## Matching a target density of states near the Fermi level within crystals that contain tantalum

We are looking for a crystal among 11 crystals that contain tantalum with a density of states near the Fermi level of 1.11 states/eV per atom, give or take 0.03 states/eV per atom. Each candidate is calculated in turn with PBE in FLEUR.

Known mean atomic mass of the candidates:

| candidate | mean atomic mass (u) |
|---|---|
| HfTa4NbC4 (C2/m) | 104.3 |
| TaAlWMo (F-43m) | 121.9 |
| HfTa3C2N2 (P3m1) | 96.7 |
| Ta2NbC3 (Immm) | 81.8 |
| TaSi (I4_1md) | 104.5 |
| Ta5Al2C3 (R-3m) | 99.5 |
| TaSiC2 (R3m) | 58.3 |
| TaNbO4 (Cmmm) | 56.3 |
| TiTaSi4 (F222) | 56.9 |
| HfTa3Si4 (Pm) | 104.2 |
| Ta6SnPb (Pm-3) | 176.5 |

For crystals that contain tantalum, earlier results suggest that the mean atomic mass and the density of states near the Fermi level tend to rise together: a higher mean atomic mass mostly means a higher density of states near the Fermi level. That guides which candidate to try.

1. Starting with TaSiC2, we get 0.39 states/eV per atom.
2. That is too low, so we pick a crystal with a higher mean atomic mass next: TaAlWMo, whose mean atomic mass is 121.9 u. It gives 1.09 states/eV per atom.

This is close enough to the target of 1.11 states/eV per atom, so the search ends with this crystal after two runs.